This section searches 12 films with (100) faces for a crystal with a net spin moment per atom of 2.0 μB, allowing a deviation of 0.1 μB. Calculations with LDA in SIESTA 5.4.2 are carried out for one candidate after another. Structural relaxation was done separately, with PBE, before the properties were calculated. Earlier calculations give the density of states near the Fermi level of each candidate, as listed in the following table.

| candidate | crystal structure | film | DOS within 0.2 eV of the Fermi level (states/eV per atom) |
|---|---|---|---|
| Fe2CoNi(100) | Imm2 | 4.9 Å | 1.0 |
| Fe2Co5(100) | C2/m | 11.8 Å | 1.2 |
| MnP(100) | – | 8 Å, P at the surface | 0.9 |
| VWMoSi2Ge(100) | – | 8 Å, V at the surface | 0.8 |
| TaVO4(100) | Cmmm | 9.9 Å | 0.4 |
| MnPBr(100) | Pca2_1 | 11.7 Å | 0.5 |
| Fe2Co3Pt(100) | – | 8 Å, Pt at the surface | 1.2 |
| MnCoAs2(100) | Pmn2_1 | 6.9 Å | 0.7 |
| Fe3Ni2Pt(100) | Cmmm | 5.5 Å | 1.1 |
| HfCoNiSi2(100) | I-4m2 | 5.6 Å | 1.0 |
| Ru3W3S2O10(100) | – | 10 Å, S at the surface | 0.4 |
| Mn2GaSi(100) | Pmn2_1 | 3.8 Å | 0.9 |

For films with (100) faces, earlier results show a general trend: where the density of states near the Fermi level is higher, the net spin moment per atom is mostly larger. This trend guides the choice.

1. The first candidate is MnCoAs2(100), whose net spin moment per atom comes out as 0.7 μB.
2. This is too low, so the next candidate should have a higher density of states near the Fermi level: Fe2Co5(100), with 1.2 states/eV per atom. It gives 1.9 μB.

After two runs, Fe2Co5(100) is found to meet the target, with a calculated value of 1.9 μB.